## Search for the share of Al replaced by In that gives Al3Ni (R-3m) a target mean nearest-neighbour distance

The question is at which share of Al replaced by In the mean nearest-neighbour distance of Al3Ni (R-3m) reaches 2.6381 Å, within 0.0050 Å. Calculations with PET-OMat-S in UPET answer it. Calculations can be performed at 0, 33.3, 50, 83.3 and 100 % and at no other setting.

The first run is made at 0 %. It gives 2.5546 Å. The first run used a setting at one end of the range. Its result was too low. Only settings on one side now remain. The next run uses 33.3 %. It gives 2.6375 Å. This matches the target of 2.6381 Å closely enough. The search ends.